At which biaxial strain in the (0001) plane does the density of CoPd (R-3m) reach 10.901 g/cm³, within 0.020 g/cm³? Calculations with PBEsol in Quantum ESPRESSO 7.5 answer this. Calculations can be done at -2.25, -1.5, -0.75 and 0 % and at no other setting.

A first calculation at −2.25 % yields 11.010 g/cm³. It is known that stretching a crystal usually lowers its density. With the current value too high, the search continues at −1.5 %, which yields 10.906 g/cm³. That meets the target: at −1.5 % the value is 10.906 g/cm³, after two runs.